Among 10 crystals of three elements, we look for a minimum direct gap of 2.32 eV within 0.20 eV, computing each candidate with PBE in VASP. For each candidate, the mean nearest-neighbour distance is known from earlier calculations. The table lists these values.

| candidate | structure | mean nearest-neighbour distance (Å) |
|---|---|---|
| Zn5Te4S | R3m | 2.577 |
| Cd2SeS | Pmn2_1 | 2.598 |
| LuAlO3 | R32 | 2.007 |
| SiGe3O8 | C2 | 1.709 |
| Hf2N2O | Cc | 2.057 |
| AlNO4 | P6_3mc | 1.413 |
| GeS2O6 | P2_1/c | 1.605 |
| ZrHf3S8 | Immm | 2.514 |
| Zn5Te3Se2 | I-4m2 | 2.578 |
| CsTlI2 | P-3m1 | 3.685 |

Among crystals of three elements, a larger mean nearest-neighbour distance has mostly gone together with a smaller minimum direct gap in earlier results, and the search makes use of this.

We start with Zn5Te4S. The calculation gives 0.49 eV. The result lies below the target. We move to a smaller mean nearest-neighbour distance and choose SiGe3O8 (1.709 Å), which yields 3.61 eV. A straight line through the last two results puts the target at a mean nearest-neighbour distance of about 2.068 Å. Among the remaining candidates Hf2N2O comes nearest (2.057 Å), and it gives 2.42 eV. With its value inside the tolerance around the target of 2.32 eV, this crystal completes the search after three runs.